## Finding the biaxial strain in the (100) plane that gives Mn3Ga2Co3N2 (Pmmm) its target maximum atomic spin moment

We want the biaxial strain in the (100) plane at which the maximum atomic spin moment of Mn3Ga2Co3N2 (Pmmm) comes to 0.87 μB, give or take 0.01 μB. Calculations with PBEsol in Quantum ESPRESSO 7.5 should tell us. We can run the calculations at -3, -2, -1 and 0 % and at no other settings.

First up is 0 %, giving 1.05 μB. Too high at the very first setting, which was already at the edge of the range. So the search can only continue on one side, and -2 % is the next stop. It returns 0.93 μB. From the last two runs, a linear estimate lands at about -3.0 %. The closest setting we can use is -3 %. Result: 0.87 μB. Close enough to the target of 0.87 μB, so we are done after three runs.

To keep things easy to follow, all runs so far are collected below in the order they were done.

```json
[
  {"strain (%)": 0, "max. spin moment of an atom (μB)": 1.05},
  {"strain (%)": -2, "max. spin moment of an atom (μB)": 0.93},
  {"strain (%)": -3, "max. spin moment of an atom (μB)": 0.87}
]
```